Screening crystals of space group Pm by minimum optical phonon frequency

Search across 11 crystals of space group Pm. Target minimum optical phonon frequency: 206 cm⁻¹ ± 4 cm⁻¹. Each candidate is run with PET-OMat-S in UPET. Earlier calculations supply bulk modulus for all candidates, listed below.

```
candidate	bulk modulus (GPa)
NiPtRu6Si4	237
Ce2Br3Cl3	26
AlGa4In3As8	55
ZrHf3Si3Ge	141
MnFe3B4	238
ZrNb3Si4	173
Fe3Co3Ni5Pt	176
NiCu2PtSi4	133
Nb3CoNi4Si4	195
Co2PtRuSi4	188
VCo4Ni3Si4	201
```

Earlier results on crystals of space group Pm show a trend: where bulk modulus is higher, minimum optical phonon frequency is mostly higher. Candidates are chosen with this in mind.

The first crystal calculated is Co2PtRuSi4, with a minimum optical phonon frequency of 112 cm⁻¹.

The result is below target, so MnFe3B4, with a higher bulk modulus of 238 GPa, is next. It gives 207 cm⁻¹.

This crystal meets the target within tolerance. The search stops here.